The task: find the biaxial strain in the (100) plane at which NiP2 (C2/c) has a volume per atom of 14.45 Å³, to within 0.02 Å³. We compute with PBEsol in VASP 6.6.1. Runs are possible at -1.6, -0.8, 0, +0.8 and +1.6 %, and at no other setting.

The first run, at -0.8 %, gives 14.10 Å³. The current result is too low. We use the fact that stretching a crystal usually gives it more volume and choose +0.8 % as the next setting. This run gives 14.33 Å³.

A linear estimate puts the target at about +1.63 %. The closest available setting is +1.6 %, which yields 14.46 Å³. This matches the target 14.45 Å³ within the tolerance, so no further run is needed. The search uses three runs.